The task: find the strain along [100] under uniaxial stress at which the transverse strain of Cu2GeSe3 (Cc) comes to −0.308 %, within 0.030 %. The runs use PBEsol in GPAW 26.7.0. Each run must use one of the listed settings. These are -1, -0.5, +0.5 and +1 %.

First try: −0.5 %. This gives 0.153 %. Here the result is too high. It is known that a crystal that is stretched in one direction usually shrinks across it. Following this, we try +0.5 %. It yields −0.151 %. Next comes a linear estimate. The last two runs point to about +1.02 %. At +1 %, the closest setting, the result is −0.301 %. That is close enough to −0.308 %. The search stops after three runs.